# The pressure at which CoPd (R-3m) reaches a target lattice parameter a

The aim of this experiment is to find the pressure at which CoPd (R-3m) has a lattice parameter a of 2.6617 Å, with a tolerance of 0.0010 Å. The runs use SevenNet-0 in SevenNet 0.13.0. The possible settings for a run are limited to 0, 1.5, 3, 4.5 and 6 GPa, so the answer has to be found among these values.

Run 1 is made at 3 GPa. It gives 2.6733 Å. The present result is too high, and pressure usually shortens the lattice parameters. This points to 4.5 GPa as the next setting. There the value comes out at 2.6653 Å. The change was in the right sense but too small. A run further along, at 6 GPa, returns 2.6578 Å. Settings 4.5 GPa and 6 GPa are adjacent, and their results enclose the target of 2.6617 Å. Both miss it by more than the tolerance. The best available choice is 4.5 GPa, which gives 2.6653 Å. A straight line between the two points crosses the target near 5.2 GPa.

Each run mentioned above appears once in the table below, in the order of execution.

```
pressure (GPa)   a (Å)
3               2.6733
4.5             2.6653
6               2.6578
```